So we have 9 films that contain potassium to pick from. Target surface energy: 0.505 J/m², tolerance 0.010 J/m². Calculations are PBE in VASP, one crystal at a time.

The table below shows the mean nearest-neighbour distance for each candidate. We have these from earlier calculations.

```json
[
  {"candidate": "K2NaCl3(110)", "crystal structure": "I4/mmm", "film": "9.3 Å", "mean nearest-neighbour distance (Å)": 2.92},
  {"candidate": "KCO2(010)", "crystal structure": "Pbam", "film": "11.1 Å", "mean nearest-neighbour distance (Å)": 1.65},
  {"candidate": "K5BrCl4(11-20)", "crystal structure": "R-3m", "film": "6.8 Å", "mean nearest-neighbour distance (Å)": 3.15},
  {"candidate": "KYS2(11-20)", "crystal structure": "R-3m", "film": "4.1 Å", "mean nearest-neighbour distance (Å)": 2.74},
  {"candidate": "KScTeS(11-20)", "crystal structure": "R3m", "film": "6.1 Å", "mean nearest-neighbour distance (Å)": 2.74},
  {"candidate": "KInS2(11-20)", "crystal structure": "R-3m", "film": "7.9 Å", "mean nearest-neighbour distance (Å)": 2.70},
  {"candidate": "KLaPdO3(100)", "crystal structure": "C2/m", "film": "6.5 Å", "mean nearest-neighbour distance (Å)": 2.27},
  {"candidate": "KHg2(110)", "crystal structure": "Imma", "film": "9.0 Å", "mean nearest-neighbour distance (Å)": 3.30},
  {"candidate": "KCaCO3F(11-20)", "crystal structure": "P-6m2", "film": "12.9 Å", "mean nearest-neighbour distance (Å)": 1.79}
]
```

We look at earlier results for films that contain potassium. Those with a larger mean nearest-neighbour distance mostly show a lower surface energy. So we choose with that in mind.

We start with KInS2(11-20). Its surface energy comes out at 0.136 J/m². Below target. Next is KLaPdO3(100), whose mean nearest-neighbour distance is smaller, at 2.27 Å. We get 0.502 J/m². So this is the crystal we were looking for.